The search looks for the uniaxial strain along x that brings the energy above the undeformed crystal of Al2O3 (corundum) to 11 meV/atom within 1 meV/atom, using LDA calculations in the unnamed code. The available settings are -3, -2.25, -1.5 and −0.75 %. Runs at other settings are not possible.

Starting at −1.5 %, the result is 3 meV/atom. The current value is too low. Since the energy rises as the crystal is deformed further, the next run uses −3 %, which gives 12 meV/atom. With this result inside the tolerance, the search for 11 meV/atom is complete.